For ZnSe (zinc blende) I wanted the strain along [001] under uniaxial stress at which the mean nearest-neighbour distance reaches 2.443 Å, within 0.001 Å. I searched for it with PBEsol calculations in the unnamed code. The settings are limited to -3, -1.5, 0, +1.5 and +3 %, so any run has to use one of them.

I started at 0 %, which gave 2.439 Å.

The current value is too low. Stretching a crystal usually moves its atoms apart, so I chose +1.5 % as the next setting. It gave 2.443 Å. Since this lies within the tolerance, no further runs were needed. The search took two runs in total.